# Searching crystals of three elements for a given density of states at the Fermi level

Which of 8 crystals of three elements has a density of states at the Fermi level of 0.48 states/eV per atom, within 0.01 states/eV per atom? This is answered by calculating the density of states at the Fermi level of one candidate at a time, with PBEsol in VASP. Structural relaxation was done beforehand with LDA, and the values here were calculated on those structures.

The search uses the mean atomic mass of each candidate, already known and given in this table.

```
candidate  structure  mean atomic mass (u)
Ga2IrRu       P4/mmm                108.18
Fe7CuC2       P4/mmm                 47.85
Ga2PtRu       P4/mmm                108.90
Ga2NiRu       P4/mmm                 74.80
CuAuSn2         Imm2                124.48
CoAuSn2         Imm2                123.33
Ga2CoRu       P4/mmm                 74.86
AgAuSn2         Imm2                135.56
```

Among crystals of three elements, earlier results suggest that the density of states at the Fermi level mostly falls as the mean atomic mass rises. The search uses this to choose the next candidate. The first candidate is AgAuSn2, and its density of states at the Fermi level comes out as 0.33 states/eV per atom. Too low, so the next choice is Ga2IrRu, whose mean atomic mass is lower (108.18 u). The result is 0.36 states/eV per atom. That is below the target. The next candidate therefore has a lower mean atomic mass: Ga2CoRu, at 74.86 u, which gives 0.48 states/eV per atom. With this result the search is complete. It took three runs in total.